### Finding the biaxial strain in the (0001) plane at which Zr4AlInN2 (P-6m2) reaches a target in-plane stress

The in-plane stress of Zr4AlInN2 (P-6m2) depends on the biaxial strain in the (0001) plane. Using PET-OMAD-S in UPET, we search for the setting that brings it to -5.874 GPa, within 0.500 GPa. Only the settings -2, -1, +1 and +2 % can be used in the calculations.

A first calculation is made at -1 %. The result is -2.680 GPa.

The value obtained so far is too high. Since more stretching needs more tensile stress, the next run uses -2 %, which gives -5.671 GPa. This result lies within the tolerance of the target, and the search ends here.